Finding a crystal with a wanted band gap among crystals of three elements

Goal of this workflow: among 11 crystals of three elements, find one whose band gap is within 0.20 eV of 2.63 eV. The candidates are calculated one at a time in GPAW at the PBE0@PBE level. We started from structures that had been relaxed with PBEsol. Each candidate's mean atomic mass is available from the outset and is listed below.

```
candidate  structure  mean atomic mass (u)
Al2BAs3         P3m1                 48.26
MoSnO5        Pmn2_1                 42.09
TaNb5N10          Cm                 49.10
Al2GaSb3        P3m1                 81.49
AlGaO3           R32                 28.94
TaNbSe5         Pmm2                 95.53
KClO4       P4_2/nmc                 23.09
CaZn2O3           C2                 36.47
Cs4SnS4        P-43m                 86.51
GeSnO4        I4_1md                 42.56
Ca2BrCl3       P-6m2                 44.40
```

Previous results for crystals of three elements show band gap mostly decreasing as mean atomic mass increases, so the candidates are chosen with that in mind.

First up is GeSnO4. The calculation gives a band gap of 3.57 eV. We need to come down, so we try TaNb5N10, whose mean atomic mass of 49.10 u is higher. The calculation gives 2.67 eV. The result lies within the tolerance, which makes this crystal the answer.